Finding the pressure that gives Si5Ge3 (Cm) the right lattice parameter a

At what pressure does Si5Ge3 (Cm) arrive at a lattice parameter a of 14.15 Å, give or take 0.02 Å? The search below answers this with Tersoff calculations in LAMMPS 22 Jul 2025. Because runs can only be performed at 0, 2, 4, 6 and 8 GPa, the question comes down to choosing among these settings.

At 8 GPa, the opening run comes out at 14.06 Å. It is known that pressure usually shortens the lattice parameters. Since the value found so far is too low, the search shifts accordingly to 4 GPa, where the result is 14.22 Å. A linear estimate from the last two runs points to roughly 5.8 GPa, so the next run uses the nearest available setting, 6 GPa, and yields 14.14 Å. The result sits close enough to the target to count as a hit, and the search finishes after three runs.